The aim was to find the share of Ge replaced by Si at which HfRhGe (P-62m) has a density of 11.44 g/cm³, to within 0.05 g/cm³, using MACE-MPA-0 calculations in MACE 0.3.16. The available runs are restricted to 0, 33.3, 66.7 and 100 %, and intermediate settings were not computed.

At 100 %, the starting point, the result is 10.78 g/cm³.

With the first run at an extreme setting giving too low a value, there was only one way to go, and 66.7 % was run next, giving 11.12 g/cm³.

The last two runs, joined by a straight line, suggest roughly 35 %, and the nearest setting we could use, 33.3 %, yields 11.41 g/cm³.

With this the target of 11.44 g/cm³ is met within the tolerance, and the search is complete.

For reference, the runs just described are summarised below in the order in which they were performed.

```json
[
  {"share replaced (%)": 100, "density (g/cm³)": 10.78},
  {"share replaced (%)": 66.7, "density (g/cm³)": 11.12},
  {"share replaced (%)": 33.3, "density (g/cm³)": 11.41}
]
```